At which pressure does TaAsTe4 (Cmmm) have a density of 6.86 g/cm³, within 0.01 g/cm³? We answer this question with PBE calculations in GPAW. For this question, the available settings are 0, 0.5, 1 and 2 GPa, and we cannot compute any values in between.

We begin with a run at 0 GPa, which gives 6.79 g/cm³. So far the result is too low. We know that pressure raises the density. This points to 1 GPa, which yields 6.93 g/cm³. We fit a straight line to the last two runs and find the target at roughly 0.50 GPa. Running at 0.5 GPa, the nearest available setting, gives 6.86 g/cm³. This meets the target of 6.86 g/cm³ within the tolerance, and the search finishes after three runs.